**Crystals that contain caesium: search by band gap**

Which of 13 crystals that contain caesium has a band gap of 5.442 eV, within 0.200 eV? We calculate the band gap one candidate at a time with r2SCAN+D4 in the unnamed plane-wave code. The table below lists the volume per atom of each candidate from earlier calculations.

```
candidate         volume per atom (Å³)
Cs3TeF (Pm-3m)                    39.5
CsTe2O6 (Fd-3m)                   15.7
CsCN (Amm2)                       25.2
CsCl (rock salt)                  42.5
Cs6TeSF2 (Fm-3m)                  37.6
CsS2O6 (R-3m)                     11.0
CsSe2O6 (Fd-3m)                   13.0
CsS2O6 (Fd-3m)                    10.9
CsTe2O6 (R-3m)                    15.7
Cs4Br3Cl (Im-3m)                  38.7
CsClO3 (R3m)                      19.2
Cs2BaSi4 (Ima2)                   35.1
Cs3SF (Pm-3m)                     35.6
```

Earlier results for crystals that contain caesium show that those with a larger volume per atom mostly have a larger band gap. We use this to guide the choice.

1. Our first calculation, for Cs2BaSi4, yields 1.369 eV.
2. The result is too low. Next comes Cs3TeF, whose volume per atom is larger at 39.5 Å³, and it yields 2.817 eV.
3. We need a higher result, so we take CsCl, with a larger volume per atom of 42.5 Å³. The calculation gives 5.516 eV.

That makes this crystal the one we want, and we stop here.